A crystal with a wanted density among crystals of space group I4/mcm

Using the unnamed code and r2SCAN+rVV10, the density of 10 crystals of space group I4/mcm is calculated candidate by candidate until one reaches 4.098 g/cm³ within 0.200 g/cm³. For every candidate, the mean atomic mass is known in advance:

```
candidate  mean atomic mass (u)
HgPbS2                   117.98
Al5Co                     32.31
CdPbS2                    95.93
PbSe2                    121.71
GaInTe2                  109.94
Al5Ir                     54.52
Nb2Ni                     81.50
InTlS2                    95.83
BePbS2                    70.08
CoSn2                     98.78
```

Since earlier results for crystals of space group I4/mcm show that a higher mean atomic mass mostly comes with a higher density, the mean atomic mass serves as a guide.

We begin with Nb2Ni and obtain 8.759 g/cm³. To bring the result down, the search picks a crystal with a lower mean atomic mass: Al5Ir (54.52 u). It gives 5.483 g/cm³. Too high, then. Next is Al5Co, whose mean atomic mass of 32.31 u is lower, and it yields 3.524 g/cm³. In this exercise the search finds no crystal. The results so far, read with the guiding rule, narrow the mean atomic mass of the wanted crystal to the range from 32.31 u to 54.52 u. No untried candidate has a value in that range. The best result, 3.524 g/cm³, belongs to Al5Co.